Goal: find the share of Ga replaced by B at which the lattice parameter a of GaP (zinc blende) reaches 4.998 Å, within 0.090 Å. Calculations with PBEsol in VASP answer this. Calculations are available at 0, 25, 75 and 100 % and at no other settings.

Run one is at 75 % and gives 4.763 Å. Too low. With one point the direction is unknown, so the next run is at 0 %, giving 5.437 Å.

Following a straight line through the last two runs, about 49 % should hit the target. At 25 %, the nearest setting available, the result is 5.209 Å. Neither 25 % nor 75 % is within the tolerance, although 4.998 Å falls between their results and no available setting lies between them. Best: 25 %, 5.209 Å. Interpolating linearly gives about 49 %.